# The volume per atom of ReTeS (P-6m2) as a function of pressure

This section follows a search for the pressure at which the volume per atom of ReTeS (P-6m2) equals 18.02 Å³ within 0.10 Å³, using PBE+D3(BJ) in VASP 6.6.1. The calculations can only be run at the following settings: 0, 2, 4, 6 and 8 GPa.

At 0 GPa, the starting point, the result is 20.19 Å³.

As pressure lowers the volume per atom, and the present value is too high, the search moves towards 4 GPa. With this setting we obtain 18.79 Å³.

Drawing a straight line through the last two results, we expect the target near 6.2 GPa. We run the closest available setting, 6 GPa, and obtain 18.34 Å³.

The linear estimate from the last two runs is about 7.4 GPa. The nearest available setting is 8 GPa, and there the value is 17.96 Å³.

This result is close enough to the target of 18.02 Å³, and the search stops after four runs.